The biaxial strain in the (0001) plane at which the mean nearest-neighbour distance of ZnGaPS (R3m) equals 2.315 Å within 0.001 Å is sought. Calculations are carried out with LDA in GPAW 26.7.0. Only the settings -1.5, -1, -0.5 and 0 % are available for runs.

Starting at -1.5 %, the first result is 2.302 Å. The value obtained so far is too low. Since stretching a crystal usually moves its atoms apart, the next run is made with -0.5 %, which gives 2.310 Å. The last two runs are joined by a straight line, which meets the target at roughly +0.12 %. A run at 0 %, the nearest available setting, yields 2.314 Å. This is within the tolerance around the target of 2.315 Å, and the search is ended after three runs.